Target density for SiSnC2 (R3m): search over share of Si replaced by Ge

The search looks for the share of Si replaced by Ge that brings the density of SiSnC2 (R3m) to 6.197 g/cm³ within 0.050 g/cm³, using PBE calculations in the unnamed plane-wave code. Each run must use one of the following settings: 0, 33.3, 66.7 and 100 %.

The search starts at 33.3 % with a result of 5.635 g/cm³. To find the direction from a result that is too low, a second run is made at 100 %, giving 6.232 g/cm³.

That is close enough to 6.197 g/cm³, and no further runs are made. An exact value of 6.197 g/cm³ would lie at about 96.1 %, by interpolation.